Among 10 crystals that contain strontium, I looked for one with an elastic constant C33 of 60.76 GPa (within 3.00 GPa), calculating the candidates one after another with PET-OMAD-S in UPET 0.3.1.

Earlier calculations already give the volume per atom for every candidate, as listed here:

```
candidate   structure  volume per atom (Å³)
SrNiF6           R-3m                 12.07
SrAl2InSb        P3m1                 27.40
Sr2AlCdHg4       R-3m                 24.38
SrAg2Si2       I4/mmm                 19.53
Sr2IN            R-3m                 26.02
Sr2H2BrCl        P4mm                 19.88
SrSi2            R-3m                 24.20
SrAl2P2      P6_3/mmc                 22.30
SrAl4          I4/mmm                 21.75
BaSrHgBi2        P3m1                 36.14
```

Since earlier results for crystals that contain strontium show that a larger volume per atom mostly comes with a lower elastic constant C33, that relation is used to decide which candidate to try. First up is SrNiF6, with a result of 149.51 GPa. The result is too high, so a crystal whose volume per atom is larger comes next. That is Sr2IN (26.02 Å³), which gives 77.13 GPa. A straight line through the last two results puts the target at a volume per atom of about 29.18 Å³. Of the remaining candidates, SrAl2InSb comes closest at 27.40 Å³, and it gives 55.34 GPa. Unfortunately this one ends without a hit. Every result so far, read together with the rule that steered the search, points to a volume per atom between 26.02 Å³ and 27.40 Å³, and none of the candidates we haven't tried yet lies in that range. For the record, SrAl2InSb came closest to 60.76 GPa with 55.34 GPa.